**On the dependence of the minimum direct gap of InP (zinc blende) on pressure**

At which pressure does the minimum direct gap of InP (zinc blende) reach 1.79 eV, within 0.02 eV? Calculations with HSE06@PBE in GPAW are used to answer this. Geometries were taken from an earlier relaxation with PBEsol. Calculations are available at 0, 1.5, 3 and 6 GPa and at no other settings.

Starting at 0 GPa gives a value of 1.33 eV.

The first run was placed at one end of the range of settings, and its result came out too low. Only settings on one side are left to try, so the search moves to 3 GPa, which gives 1.59 eV.

The linear estimate from the last two runs is about 5.3 GPa, and the nearest available setting, 6 GPa, yields 1.80 eV.

Here the result agrees with the target of 1.79 eV to within the tolerance, and the search closes after three runs.